We search 14 crystals that contain oxygen for a band gap of 2.09 eV within 0.20 eV, running AM05 in SIESTA for one candidate after another.

The mean nearest-neighbour distance of each candidate is known from earlier calculations:

| candidate | structure | mean nearest-neighbour distance (Å) |
|---|---|---|
| ZrGe2SnO6 | P4/mmm | 2.1947 |
| CO2 | P6_222 | 1.3963 |
| HfSiO4 | F-43m | 1.6841 |
| AlIn3O6 | R3 | 2.0061 |
| TiO2 | rutile | 1.9454 |
| Ca3ZnO4 | Pm-3m | 2.3388 |
| Mg2SnO4 | spinel | 2.0272 |
| NaO | CsCl type | 2.4620 |
| CaTiO3 | P4mm | 1.9849 |
| SnSiO4 | Pnc2 | 1.8010 |
| Si3GeO8 | P3m1 | 1.6288 |
| AlGa3O6 | Cm | 1.8679 |
| MgTi2O5 | Cmcm | 1.8904 |
| Sr2WO4 | I4/mmm | 2.1285 |

In earlier results for crystals that contain oxygen, the band gap is mostly smaller where the mean nearest-neighbour distance is larger. The search relies on this within these crystals. First, Sr2WO4 is calculated, giving a band gap of 0.00 eV. Since the value is too low, we choose SnSiO4, whose mean nearest-neighbour distance is smaller at 1.8010 Å. The result is 2.06 eV. It is the crystal that was looked for, found after two runs.